Here 12 crystals of space group C2/m are searched for a Young's modulus of 53.2 GPa, within 10.0 GPa, with one candidate at a time calculated by MACE-MPA-0 in MACE. Values of the volume per atom for all candidates are available from earlier calculations and appear below.

| candidate | volume per atom (Å³) |
|---|---|
| Zr4ZnPt | 20.2 |
| Ta2Mo3 | 16.7 |
| TiRuSb2O6 | 13.1 |
| ZrHf5C6 | 12.7 |
| CoPd5 | 14.9 |
| NbVGa6 | 15.3 |
| Ca2LaTaO6 | 14.6 |
| Fe3Co2 | 11.7 |
| Pb2SeS | 28.7 |
| Ni3Cu2Sn2 | 16.2 |
| HfV3O8 | 11.0 |
| HfSi2Ge4SnO16 | 10.0 |

Earlier results for crystals of space group C2/m show that those with a larger volume per atom mostly have a lower Young's modulus, which guides the choice among these candidates.

The first candidate is NbVGa6, and its Young's modulus comes out as 184.1 GPa. That is too high, so a crystal with a larger volume per atom comes next: Zr4ZnPt, whose volume per atom is 20.2 Å³. It gives 134.3 GPa. On a straight line through the two latest results, the target lies near a volume per atom of 28.2 Å³. Among the remaining candidates, Pb2SeS (28.7 Å³) is closest and yields 59.0 GPa. Since this is within the tolerance of the target value, this crystal is the one that was looked for, found after three runs.